Exercise: search 11 crystals of space group P-43m that contain phosphorus for a Young's modulus of 75.0 GPa. The tolerance is 3.0 GPa. We calculate one candidate at a time with SevenNet-0 in SevenNet.

The table lists the volume per atom of each candidate. These values come from earlier calculations.

```
candidate  volume per atom (Å³)
Ga3BP4                     18.1
GaIn3P4                    25.0
GaB3P4                     13.5
Y3ZnTlP4                   30.2
Al3InP4                    22.1
Ga4As3P                    22.9
Al4AsP3                    21.5
AlIn3P4                    24.9
Ga4Sb3P                    27.4
Y4ZnP4O                    20.7
Ga4PN3                     14.1
```

Among crystals of space group P-43m that contain phosphorus, a larger volume per atom mostly goes with a lower Young's modulus. This is known from earlier results. It helps us choose the next candidate. We start with Ga3BP4. The calculation gives 95.7 GPa. That value is too high. A larger volume per atom should help, so we try Al3InP4 (22.1 Å³). The result is 87.3 GPa. A linear estimate from the last two results suggests a volume per atom of about 28.0 Å³. Among those left, Ga4Sb3P is nearest, at 27.4 Å³. Its result is 42.9 GPa. From the last two points, a straight line predicts a volume per atom of roughly 23.6 Å³. The nearest remaining crystal is Ga4As3P, with 22.9 Å³. It yields 75.4 GPa. The value matches the target within the tolerance. This crystal is the one sought, found after four runs.